### The lattice parameter a of MnFe2Co4Ni5 (Pmmm) as a function of pressure, with a search for a target value

Here I determine, with PBEsol calculations in VASP 6.6.1, the pressure at which MnFe2Co4Ni5 (Pmmm) has a lattice parameter a of 3.43 Å within 0.01 Å. The available settings are 0, 4, 8 and 12 GPa, and I have no runs between them.

I start at 0 GPa, which gives 3.49 Å. The value so far is too high. Since pressure usually shortens the lattice parameters, I moved to 4 GPa, which gave 3.47 Å. Drawing a straight line through the last two results, I expect the target at about 12.0 GPa. At 12 GPa, the nearest setting, I get 3.43 Å. This falls within the tolerance, so I ended the search.